At which strain along [001] under uniaxial stress does the maximum atomic spin moment of MnFe3Ni4 (I4/mmm) come to 2.80 μB, within 0.01 μB? We settle this by calculations with PBE in GPAW. Calculations are available only at the following settings: 0, +0.5, +1 and +1.5 %.

The search opens with a run at 0 %, which gives 2.85 μB. Starting at the limit of the range, the first run gave too high a value. The remaining settings all lie on one side of it. Of these, +0.5 % comes next. Its run gives 2.80 μB. That is close enough to the target of 2.80 μB, and the search stops.